Question: at which pressure does the lattice parameter b of Ca2TaBiO6 (P2_1/c) reach 5.396 Å, within 0.010 Å? I answer it with SevenNet-l3i5 calculations in SevenNet. My calculations are restricted to 0, 4, 8 and 16 GPa, so the answer has to come from those runs.

First run at 0 GPa: 5.496 Å.

Pressure usually shortens the lattice parameters. With the current value too high, that points me to 8 GPa, and the run there gives 5.402 Å.

That is within the tolerance, so I stop here after two runs.